Finding a target density among crystals of space group P3m1 that contain phosphorus

There are 15 crystals of space group P3m1 that contain phosphorus to choose from, and the goal is a density of 3.64 g/cm³ within 0.09 g/cm³. Candidates are calculated in turn with PBE in Quantum ESPRESSO 7.5.

The following list gives the mean atomic mass of each candidate, known in advance.

| candidate | mean atomic mass (u) |
|---|---|
| Ga3As2P | 65.0 |
| Ga4As3P | 66.8 |
| Al2GaP2N | 33.3 |
| AlGa3PN3 | 38.6 |
| Ga2InAsP2 | 65.2 |
| AlBPN | 20.7 |
| AlIn5P6 | 65.6 |
| Ga2SbP | 73.0 |
| GaInAsP | 72.6 |
| In4As3P | 89.4 |
| Al4As3P | 45.5 |
| ScAlP2 | 33.5 |
| Al2InAsP2 | 50.9 |
| Al3AsP2 | 36.3 |
| GaIn2As2P | 80.0 |

For crystals of space group P3m1 that contain phosphorus, earlier results link a higher mean atomic mass to a higher density in most cases. This is used to pick the next candidate.

The search begins with Al2GaP2N, which gives 3.13 g/cm³.

That is too low, so the next pick has a higher mean atomic mass: Al4As3P, with 45.5 u. It gives 3.30 g/cm³.

A straight line through the last two results puts the target at a mean atomic mass of about 69.9 u. Of the remaining candidates, GaInAsP comes closest with 72.6 u, and it gives 4.81 g/cm³.

A linear estimate from the last two points places the target near a mean atomic mass of 51.6 u. The nearest candidate left is Al2InAsP2 (50.9 u), which gives 3.60 g/cm³.

That is within the tolerance, so this crystal is the one being looked for.